Out of 13 films that contain niobium, which one has a work function of 2.89 eV (within 0.07 eV)? To find out, we calculated the work function for the candidates one after the other, using PBE in Quantum ESPRESSO 7.5. Here are the mean nearest-neighbour distances of all the candidates, as found in earlier calculations.

| candidate | crystal structure | film | mean nearest-neighbour distance (Å) |
|---|---|---|---|
| Ti2NbN3(100) | C2/m | 12.9 Å | 2.07 |
| NbAlRu2(110) | P4/mmm | 6.6 Å | 2.61 |
| Nb2SiC(110) | P4/mmm | 4.8 Å | 2.24 |
| NbN(11-20) | WC type | 10.4 Å | 2.17 |
| Nb2MoCN2(11-20) | P-6m2 | 4.4 Å | 2.09 |
| Nb2WMo(010) | Cmm2 | 9.2 Å | 2.74 |
| HfNbO4(001) | P2_1/c | 8.0 Å | 1.97 |
| NbP(110) | I4_1md | 3.5 Å | 2.47 |
| NbO2(100) | C2/m | 18.5 Å | 1.93 |
| Nb3Te4(0001) | P6_3/m | 3.6 Å | 2.75 |
| Nb5VN3(010) | Cm | 13.7 Å | 2.08 |
| Nb2CN(100) | Imm2 | 7.5 Å | 2.14 |
| Nb3B2(100) | P4/mbm | 12.4 Å | 2.18 |

To pick candidates, we used a trend from earlier results for films that contain niobium. There, a larger mean nearest-neighbour distance mostly comes with a larger work function.

First we calculated Nb2MoCN2(11-20): 3.94 eV. This is higher than we want, so we went to NbO2(100), whose mean nearest-neighbour distance of 1.93 Å is smaller. We get 2.91 eV. This crystal fits the target of 2.89 eV, and the search ends after two runs.